Searching crystals of space group Pmm2 for a target longitudinal speed of sound

The task is to find, among 14 crystals of space group Pmm2, a crystal with a longitudinal speed of sound of 5.503 km/s, to within 0.100 km/s, calculating one candidate at a time with GFN1-xTB in tblite 0.8.0. The table below gives the mean atomic mass, which we already have for each candidate.

| candidate | mean atomic mass (u) |
|---|---|
| GaAl3As4 | 56 |
| Al4As3N | 43 |
| AlGa5As4P2 | 61 |
| Si3Ge3SnC | 54 |
| Si3Ge2SnC2 | 47 |
| Al3BAsP3 | 32 |
| GaIn5BiP5 | 84 |
| In3As2P | 88 |
| Al5InP6 | 36 |
| Ga3InSbN3 | 61 |
| Al3BAs2P2 | 38 |
| Si3PbC4 | 42 |
| Si5Sn3 | 62 |
| Al5InAs4P2 | 51 |

What guides the choice is a trend in earlier results for crystals of space group Pmm2: where the mean atomic mass is higher, the longitudinal speed of sound is mostly lower.

Beginning with Al3BAsP3, we get a longitudinal speed of sound of 6.905 km/s.

We're above the target, so we pick Si3Ge3SnC, whose mean atomic mass of 54 u is higher. That gives 5.541 km/s.

This is the one we wanted, and the search ends after two runs.